**Finding the biaxial strain in the (001) plane at which WO3 (P4/nmm) reaches a given maximum zone-centre phonon frequency without LO shift**

Using SevenNet-0 in SevenNet 0.13.0, we search for the biaxial strain in the (001) plane at which the maximum zone-centre phonon frequency without LO shift of WO3 (P4/nmm) lies within 8 cm⁻¹ of 1105 cm⁻¹. In this exercise the calculations can be carried out only at the settings -3, -2, -1 and 0 %, so the answer must be chosen from among these values.

Starting at 0 %, we find 955 cm⁻¹.

The value from the first run, made at an extreme setting, is too low. Because no setting lies further out on that side, the search must turn toward the others, and the next run, with -2 %, gives 1061 cm⁻¹.

From a linear estimate through the last two runs, the target should lie near -2.8 %. The closest setting on offer is -3 %, which gives 1105 cm⁻¹.

That is close enough to 1105 cm⁻¹ to meet the tolerance, and the search is therefore finished.